# Adjusting the biaxial strain in the (001) plane to reach a target density in Si (diamond)

We look for the biaxial strain in the (001) plane at which Si (diamond) has a density of 2.381 g/cm³. A result within 0.004 g/cm³ of this counts as a match. All runs use PET-OMAD-S in UPET. To answer this, we work with a short list of settings: -3, -2, -1 and 0 %. No other settings can be used for the runs.

The search starts at 0 %, where the result is 2.326 g/cm³. Let us use what we know from physics. The current value is too low, and stretching a crystal usually lowers its density. That points us toward −2 %, and the calculation gives 2.379 g/cm³. This is within the tolerance, so we stop. In total the search needed two runs.